Which of 13 crystals of space group C2/m has a shear modulus of 27.42 GPa, within 3.00 GPa? We calculate the shear modulus with PBEsol in GPAW 26.7.0, one candidate at a time.

For each candidate, the volume per atom is already known from previous calculations. The table collects these values.

| candidate | volume per atom (Å³) |
|---|---|
| Ca2BiSbO6 | 13.861 |
| Rb2CaHfSe4 | 28.354 |
| Rb4PdPtC4 | 25.663 |
| Mg3BiAs | 24.374 |
| AlGaS3 | 19.138 |
| SrCaCd4P4 | 22.402 |
| GeO2 | 9.953 |
| Na2LiY3S6 | 21.290 |
| MoSiGe | 14.072 |
| K4NiPdAs4 | 26.577 |
| ScInCu2O4 | 13.160 |
| NbCuO3 | 13.669 |
| SiGePb | 26.791 |

The choice of the next candidate follows a trend seen in earlier results for crystals of space group C2/m: a larger volume per atom mostly comes with a lower shear modulus.

The search starts with MoSiGe. Its shear modulus is 166.12 GPa.

The value lies above the target. We therefore choose Rb2CaHfSe4, with a larger volume per atom of 28.354 Å³, and obtain 23.93 GPa.

From a linear estimate through the last two points, the target requires a volume per atom near 28.003 Å³. The nearest remaining candidate is SiGePb, at 26.791 Å³, which gives 28.75 GPa.

This crystal matches the target 27.42 GPa and ends the search after three runs.